The formation energy across crystals that contain sulfur and the search for a target value

The task is to find, among 16 crystals that contain sulfur, a crystal whose formation energy is −0.40 eV/atom within 0.06 eV/atom. The calculations use PBEsol in Quantum ESPRESSO. They are done one candidate at a time.

Each candidate's mean atomic mass is known in advance, as follows:

| candidate | mean atomic mass (u) |
|---|---|
| Al2S3 (R-3c) | 30 |
| Sb2AsS2 (C2/m) | 77 |
| GaInTeS (Pmn2_1) | 86 |
| Y2Ni2S3O3 (P-4m2) | 44 |
| SiGeSO3 (P1) | 30 |
| Sc2ZrAs2S2 (Pmmm) | 56 |
| ScAl2GaS6 (R3) | 36 |
| MgZn5S6 (P3m1) | 45 |
| Mg6TeSe3S2 (C2) | 48 |
| Hg2SeS (Pmc2_1) | 128 |
| CuS (P6_3/mmc) | 48 |
| Zr2SN (R-3m) | 57 |
| CdHgS2 (P-4m2) | 94 |
| Zn3HgPbS5 (R3m) | 76 |
| Fe2S3 (R-3c) | 42 |
| Li2NbOsS6 (R-3) | 49 |

Earlier results on crystals that contain sulfur help here. Where the mean atomic mass is higher, the formation energy is mostly higher. The next candidate is chosen on this basis. We start with Fe2S3. The result is −0.59 eV/atom. Too low. The next choice is Mg6TeSe3S2, whose mean atomic mass is higher, at 48 u. Its result is −1.20 eV/atom. This goes against the rule of thumb: Mg6TeSe3S2 lies further from the target. The mean atomic mass alone does not decide the outcome. We go on. We are below the target. We pick a crystal with a higher mean atomic mass. That is GaInTeS, with 86 u, and it gives −0.37 eV/atom. This is the crystal we wanted. No further candidates are needed.